Which of the crystals of space group Pmm2 has the wanted maximum zone-centre phonon frequency without LO shift

Among 12 crystals of space group Pmm2, we looked for one with a maximum zone-centre phonon frequency without LO shift of 224.74 cm⁻¹, within 20.00 cm⁻¹. The maximum zone-centre phonon frequency without LO shift was calculated with PBEsol in VASP 6.6.1, candidate by candidate. We started from earlier results. The table gives the mean nearest-neighbour distance for each candidate.

```
candidate   mean nearest-neighbour distance (Å)
Al2GaBP4                                 2.2410
GaIn3SbAs3                               2.5831
PdIrSi2                                  2.4439
AlBSbN                                   1.8876
BaSrZr2O6                                2.2165
CaGeCS                                   2.1782
SrSnS2                                   2.8417
BeCd2HgS4                                2.3180
Si2GeSn                                  2.4476
RbCeSeO                                  2.5446
Ta2WMoC4                                 2.2090
Mg3AsP                                   2.6077
```

For crystals of space group Pmm2, earlier data linked mean nearest-neighbour distance and maximum zone-centre phonon frequency without LO shift. A larger mean nearest-neighbour distance mostly came with a lower maximum zone-centre phonon frequency without LO shift. That guided which candidate we tried.

1. A first calculation on Si2GeSn gave a maximum zone-centre phonon frequency without LO shift of 446.13 cm⁻¹.
2. Too high. The next candidate needed a larger mean nearest-neighbour distance. Mg3AsP had 2.6077 Å and gave 363.98 cm⁻¹.
3. The result was above the target. We chose SrSnS2, whose mean nearest-neighbour distance was larger at 2.8417 Å. It gave 236.07 cm⁻¹.

This was the one. It met the target of 224.74 cm⁻¹, and the search ended after three runs.